The goal was to identify which of 11 crystals of space group I-42m has a formation energy of -3.161 eV/atom to within 0.100 eV/atom. For this purpose, the formation energy was calculated with r2SCAN in the unnamed plane-wave code, one candidate after another. Earlier calculations provide the volume per atom for each candidate, and these values are collected in the following table.

\begin{tabular}{lr}
\hline
candidate & volume per atom (Å³) \\
\hline
K3NbO8 & 15.003 \\
Cu3AsS4 & 18.114 \\
ZnCu2GeTe4 & 27.200 \\
SrZr2PbO6 & 14.029 \\
Cu2HgSiTe4 & 28.009 \\
BeAl2SiAs4 & 20.935 \\
FeCu2SnSe4 & 22.968 \\
TlAgHg2Te4 & 35.395 \\
Th4As3PTe4 & 27.416 \\
Li3PS4 & 19.537 \\
Zr3SnO8 & 11.398 \\
\hline
\end{tabular}

Since earlier results for crystals of space group I-42m show that a higher formation energy is mostly found where the volume per atom is larger, the search was directed accordingly. The initial calculation, for BeAl2SiAs4, gives -0.440 eV/atom. This is above the target, so we turned to a crystal with a smaller volume per atom, namely Zr3SnO8 (11.398 Å³), which gives -3.224 eV/atom. For Zr3SnO8, we obtain -3.224 eV/atom, which meets the target, so no further candidates were calculated beyond the two runs already made.